# The Young's modulus of crystals that contain niobium: a targeted search

The aim is to find, among 11 crystals that contain niobium, a crystal whose Young's modulus is 57 GPa to within 10 GPa. Candidates were calculated one after another using PET-OMAD-S in UPET. For each candidate, the volume per atom has already been calculated. These values are collected below.

```
candidate       structure  volume per atom (Å³)
ZrNb2PdSi4             Pm                  15.5
NbCoSb       half-Heusler                  17.1
NbGaC2               P3m1                  13.4
TiTaNb2Al8             Cm                  15.8
NbSb2                C2/m                  22.2
Ta2NbN3              Imm2                  10.6
NbMo3                Cmmm                  15.8
TaNbTe5                Pm                  34.5
Nb6AlP               Pm-3                  16.3
ZrHf4NbC2N4          Amm2                  11.6
Nb3Ag                P2/m                  17.3
```

Earlier results for crystals that contain niobium show that those with a larger volume per atom mostly have a lower Young's modulus. This tendency guides the choice of the next candidate.

A first calculation on NbCoSb yields 128 GPa.

As the result exceeds the target, the search moves to a larger volume per atom. The next candidate, NbSb2 (22.2 Å³), yields 161 GPa.

The result for NbSb2 does not follow the expected trend and moves away from the target. The volume per atom is therefore only a partial guide, and further candidates are considered. As the result exceeds the target, the search moves to a larger volume per atom. The next candidate, TaNbTe5 (34.5 Å³), yields 54 GPa.

This crystal meets the target within the tolerance and is the one sought.